**Searching among crystals that contain aluminium for a target minimum direct gap**

The task is to find, among 14 crystals that contain aluminium, a crystal with a minimum direct gap of 6.71 eV, within 0.20 eV. Candidates are calculated one after another with G0W0@PBEsol in VASP 6.6.1. The crystal structures had been relaxed with LDA before these calculations.

The candidates and their known mean atomic mass are as follows.

```
candidate  structure  mean atomic mass (u)
AlCuC2O6         R-3                    21
AlGa2N3         P3m1                    35
GaAlSb2        P-4m2                    85
AlB2N3        P6_3mc                    15
TaAlPb2O6     P4/mmm                    72
GaAlP2         P-4m2                    40
AlAs        wurtzite                    51
Ca2TaAlO6       I4/m                    38
YAlGa2N4        P2/m                    39
Al2GaInP4         Pm                    45
AlGaIn2O6      P-6m2                    42
InAlN2          R-3m                    42
Al2CS            R3m                    25
AlCuO2      P6_3/mmc                    31
```

Since earlier results for crystals that contain aluminium show that a higher mean atomic mass mostly comes with a smaller minimum direct gap, the candidates are chosen with this in mind.

For AlAs, taken first, the result is 2.60 eV.

This is too low, so a crystal with a lower mean atomic mass is chosen next: AlCuC2O6, with a mean atomic mass of 21 u. It gives 2.93 eV.

Since the value lies below the target, AlB2N3 follows, with its lower mean atomic mass of 15 u. It yields 6.70 eV.

This agrees with the target of 6.71 eV within the tolerance, which identifies the crystal sought after three runs.